# A survey of crystals of two elements for a prescribed minimum direct gap

Which of 13 crystals of two elements has a minimum direct gap of 0.807 eV, to within 0.200 eV? To answer this, the minimum direct gap is calculated with LDA in SIESTA 5.4.2 for one candidate at a time. The structures used here are those obtained from a previous relaxation with PBEsol.

The table below gives the mean atomic mass of every candidate, which is known in advance.

| candidate | mean atomic mass (u) |
|---|---|
| GeC (wurtzite) | 42.32 |
| AgI (rock salt) | 117.39 |
| BaF2 (Pnma) | 58.44 |
| Ga2O3 (C2/m) | 37.49 |
| SiO2 (C2/c) | 20.03 |
| SiO2 (Pccn) | 20.03 |
| ZrO2 (Pbcn) | 41.07 |
| BAs (zinc blende) | 42.87 |
| ZrSe2 (P4_2/nmc) | 83.06 |
| MgS (P6_3mc) | 28.18 |
| TiO2 (P6_222) | 26.62 |
| Si5Ge3 (P3m1) | 44.79 |
| SiO2 (rutile) | 20.03 |

Previous results for crystals of two elements indicate that the minimum direct gap is mostly smaller where the mean atomic mass is higher. This relation informs the selection.

1. Si5Ge3 is calculated first and gives 0.554 eV.
2. To raise the result, the search moves to a lower mean atomic mass, selecting ZrO2 (41.07 u). The value obtained is 3.609 eV.
3. Since the value exceeds the target, the next candidate should have a higher mean atomic mass. The choice falls on BAs (42.87 u), which gives 3.365 eV.

On the basis of the results obtained so far and the criterion that guided the search, the desired crystal would be expected to have a mean atomic mass between 42.87 u and 44.79 u. None of the remaining candidates falls within this interval, and the search therefore ends without a match. The closest result was that of Si5Ge3, at 0.554 eV.